**Tuning the density of WMo (R-3m) by pressure**

For WMo (R-3m), which pressure gives a density of 14.758 g/cm³, within 0.030 g/cm³? Each run is a PBEsol calculation in Quantum ESPRESSO 7.5. Runs can be made only at 0, 3, 6 and 12 GPa. Settings in between cannot be run.

At 12 GPa, the first run gives 15.213 g/cm³. Because pressure raises the density and the current value is too high, the next setting to try is 6 GPa. This yields 14.927 g/cm³.

From the last two runs, a straight line puts the target at about 2.5 GPa. At 3 GPa the value is 14.777 g/cm³. The result is close enough to the target 14.758 g/cm³. No further run is needed.